### Finding the biaxial strain in the (001) plane that gives Y6ScInN8 (P2/m) a chosen mean nearest-neighbour distance

For Y6ScInN8 (P2/m), the task is to locate the biaxial strain in the (001) plane that gives a mean nearest-neighbour distance of 2.3907 Å, with a tolerance of 0.0009 Å. The runs are done with optB88-vdW in SIESTA. We cannot choose the setting freely, because runs are possible only at -0.5, 0, +0.5 and +1 %.

At +1 %, the starting point, the result is 2.4085 Å.

As stretching a crystal usually moves its atoms apart, and the present value is too high, the search moves towards +0.5 %. With this setting we obtain 2.4027 Å.

The linear estimate from the last two runs is about -0.53 %. The nearest available setting is -0.5 %, and there the value is 2.3910 Å.

With this value inside the tolerance, the search is complete after three runs.